Which of 14 films with (100) faces has a minimum direct gap of 0.8 eV, to within 0.1 eV? To answer this, candidates are calculated one after another with PBE, using VASP 6.6.1.

Earlier calculations provide the mean nearest-neighbour distance for every candidate, as set out in the following table.

```
candidate	crystal structure	film	mean nearest-neighbour distance (Å)
Al3AsP2(100)	Pmn2_1	3.9 Å	2.3263
CsNa2BO3(100)	Pmmn	14.7 Å	1.8983
Ga4InP5(100)	Imm2	7.9 Å	2.3781
SnO2(100)	–	7 Å, O at the surface	2.0501
AlGa2InO6(100)	–	12 Å, In at the surface	1.8849
SrZrO3(100)	Pnma	5.9 Å	2.0962
MgCd4TeS4(100)	I-4m2	4.3 Å	2.4858
AlGa4Sb5(100)	Imm2	8.8 Å	2.6800
Mg5Te2S3(100)	I-4m2	6.4 Å	2.5194
BaSrZrHfO6(100)	I-4	8.8 Å	2.1380
GaPSe4(100)	I-4	9.0 Å	2.2605
Al2Ga3Sb5(100)	I-4m2	8.8 Å	2.6815
ScGaO3(100)	C2/m	12.7 Å	1.9049
TiO2(100)	rutile	13.9 Å	1.8764
```

The choice among the candidates draws on earlier results for films with (100) faces, in which those with a larger mean nearest-neighbour distance mostly have a smaller minimum direct gap.

The search started from Al3AsP2(100), for which the calculated minimum direct gap is 2.3 eV. As the value is too high, the search moved to a larger mean nearest-neighbour distance, taking Al2Ga3Sb5(100) (2.6815 Å). The outcome was 0.6 eV. The last two results, taken on a straight line, point to a mean nearest-neighbour distance of approximately 2.6397 Å. This is best matched among the remaining crystals by AlGa4Sb5(100), with 2.6800 Å. The result was 0.7 eV. This crystal is therefore the one sought, and the search is concluded after three runs.